At what pressure does the lattice parameter a of Ti2CuW3 (C2) reach 5.06 Å, to within 0.01 Å? We answer this with calculations using PBEsol in VASP. Only the settings 0, 3, 6 and 12 GPa are open to calculation, and no values in between can be tried.

Our first calculation is made at 0 GPa. It gives 5.14 Å. So far the value is too high. Physics gives a clear hint here: pressure usually shortens the lattice parameters. Following that hint, we move to 3 GPa and obtain 5.12 Å. By a straight-line estimate from the two latest runs, we need about 12.0 GPa. The closest setting is 12 GPa, which gives 5.04 Å. Since 3 GPa and 12 GPa bracket the target, the next run is at 6 GPa, between the two. The result is 5.09 Å. Between 6 GPa and 12 GPa the result passes 5.06 Å, but there is no setting in between to try, and neither end lies close enough. We report 12 GPa as the closest, with 5.04 Å. A linear estimate places the target near 9.6 GPa.